At which biaxial strain in the (0001) plane does Ir (hcp) have an in-plane stress of -7.3 GPa, to within 1.0 GPa? We address this with LDA calculations in ABINIT. Runs were possible only at the settings -2, -1, +1 and +2 %.

Run one is at +2 %, with a result of 12.9 GPa. The result so far is too high. It is known that more stretching needs more tensile stress. The next run therefore uses +1 %. It gives 6.8 GPa. A straight line through the last two runs reaches the target at about -1.3 %. The nearest available setting is -1 %. It gives -7.5 GPa. This value meets the target of -7.3 GPa within the tolerance. The search is complete.